Calculations with PBE in FLEUR MaX-R8.1 are used to find out which biaxial strain in the (100) plane brings the density of states near the Fermi level of CrWB2 (Amm2) to 0.527 states/eV per atom, to within 0.006 states/eV per atom. The crystal structures used here had been relaxed beforehand with a different method, LDA. No settings other than -1.2, 0, +1.2 and +2.4 % can be used in the calculations.

The first run, at 0 %, gives 0.549 states/eV per atom. This is higher than the target. To see which direction helps, a second run is made at +2.4 %, with a result of 0.638 states/eV per atom. This moved away from the target, so the next run goes in the other direction, to -1.2 %. This gives 0.526 states/eV per atom. The result is within the tolerance, so the search is complete after three runs. Interpolation between the runs gives about -1.15 % as the setting for exactly 0.527 states/eV per atom.